## Which of the crystals of three elements has the required linear thermal expansion coefficient at 300 K?

Among 12 crystals of three elements, which one has a linear thermal expansion coefficient at 300 K equal to 25.91 ×10⁻⁶/K, to within 1.00 ×10⁻⁶/K? We answer this by calculating the linear thermal expansion coefficient at 300 K of candidates in turn, using PBEsol in VASP.

For each candidate the bulk modulus has been calculated before, and the values are listed in the table.

| candidate | structure | bulk modulus (GPa) |
|---|---|---|
| Na2AuSn | F-43m | 43 |
| GaCuSe2 | I-42d | 71 |
| In4P3N | P-43m | 77 |
| KLiTe | P6_3/mmc | 20 |
| KSnP | P6_3mc | 31 |
| BeAlNi2 | Heusler | 180 |
| Li9BiSb2 | Immm | 33 |
| Al2RuOs | P4/mmm | 238 |
| LuBO3 | R-3c | 156 |
| HfTi2N3 | I4/mmm | 286 |
| Al2InP3 | Imm2 | 80 |
| Ag2HgI4 | P-42m | 16 |

We are guided by earlier results for crystals of three elements: within this group, a higher bulk modulus mostly goes with a smaller linear thermal expansion coefficient at 300 K.

1. Starting with Na2AuSn, the calculation gives 35.15 ×10⁻⁶/K.
2. To bring the value down, we move to Al2InP3, whose bulk modulus of 80 GPa is higher. Its result is 3.37 ×10⁻⁶/K.
3. A linear estimate from the last two results points to a bulk modulus of roughly 54 GPa. Among those not yet tried, GaCuSe2 lies nearest with 71 GPa, and we obtain 7.80 ×10⁻⁶/K.

After three runs, the position is as follows. The search rule and the values already obtained place the wanted bulk modulus between 43 GPa and 71 GPa, yet no remaining candidate lies within those limits. The nearest we came was Na2AuSn, with 35.15 ×10⁻⁶/K.